For In2Ge2O7 (C2/m), which biaxial strain in the (100) plane gives a mean nearest-neighbour distance of 1.830 Å within 0.001 Å? Calculations with LDA in VASP answer this. Runs are possible at -3.6, -2.4, -1.2 and 0 % only.

First run, at -1.2 %: 1.826 Å.

The last result was too low. The next step follows because stretching a crystal usually moves its atoms apart. It is 0 %, which gives 1.830 Å.

The target was 1.830 Å. This result is within the tolerance, so the search stops.